# Search over the strain along [100] under uniaxial stress for a desired maximum atomic spin moment of Mn3FeNiPd3 (Imm2)

The question here is at which strain along [100] under uniaxial stress the maximum atomic spin moment of Mn3FeNiPd3 (Imm2) reaches 3.593 μB, within 0.005 μB. We answer it with PBEsol calculations in the unnamed plane-wave code. We were able to run the calculations at -3, -1.5, 0, +1.5 and +3 %, and at no other settings.

We begin at 0 %, which yields 3.646 μB. The value is above the target. Since one run alone does not indicate the direction, we try -3 %, which gives 3.590 μB. This lies within the tolerance, which completes the search.